### On the choice of biaxial strain in the (11-20) plane for a specified minimum direct gap in GaN (wurtzite)

The target is a minimum direct gap of 1.691 eV for GaN (wurtzite), with a tolerance of 0.030 eV. The biaxial strain in the (11-20) plane is varied between runs, each calculated with PBE in FLEUR. Structural relaxation preceded the calculations and was carried out with LDA. At settings other than 0, +1.2, +2.4 and +3.6 %, no runs could be done.

The first run, at 0 %, gives 2.114 eV.

The first run was made at one end of the available range of settings, and its value was too high. Only settings on one side therefore remain, and the next run, at +2.4 %, gives 1.685 eV.

The result therefore agrees with the target of 1.691 eV within the tolerance, and no further run is needed.